### What pressure gives AlCo (CsCl type) the wanted volume per atom

For AlCo (CsCl type) I look for the pressure that brings the volume per atom to 11.143 Å³, give or take 0.030 Å³, using r2SCAN in VASP. I can only run the calculations at 0, 2.5, 5 and 10 GPa.

Starting point: 0 GPa, giving 11.227 Å³. Pressure lowers the volume per atom. With the current value too high, that points me to 2.5 GPa, and the run there gives 11.091 Å³. Search finished with no setting inside the tolerance. 0 GPa and 2.5 GPa sit next to each other and their results enclose 11.143 Å³. The better of the two is 2.5 GPa, giving 11.091 Å³. A straight line through both results crosses 11.143 Å³ at about 1.5 GPa.